The aim is to find the pressure at which AlN (rock salt) has a volume per atom of 8.22 Å³, to within 0.01 Å³. Runs are made with PBEsol in VASP. The available settings are 0, 1.5, 3 and 6 GPa. Runs at other values are not possible.

The first run, at 0 GPa, gives 8.27 Å³. The value so far is too high. Since pressure lowers the volume per atom, the next setting should lie on the side that corrects this, so the next run uses 3 GPa. It gives 8.18 Å³.

From the last two results, a straight line meets the target at roughly 1.7 GPa. The run at 1.5 GPa, the closest available, gives 8.23 Å³. Since this lies within the tolerance, the setting is accepted and the search ends.